Calculations with PBE in VASP are used to find at which biaxial strain in the (001) plane the density of TiO2 (rutile) comes to 4.295 g/cm³, within 0.020 g/cm³. The available settings are -3, -1.5, 0, +1.5 and +3 %. No other settings can be run.

At +3 %, the first run gives 3.965 g/cm³.

The value so far is too low. Since stretching a crystal usually lowers its density, the next setting is +1.5 %. It gives 4.053 g/cm³.

A straight line through the last two runs reaches the target at about -2.6 %. The nearest available setting is -3 %. It gives 4.306 g/cm³.

This value is within the tolerance of the target. The search took three runs in total.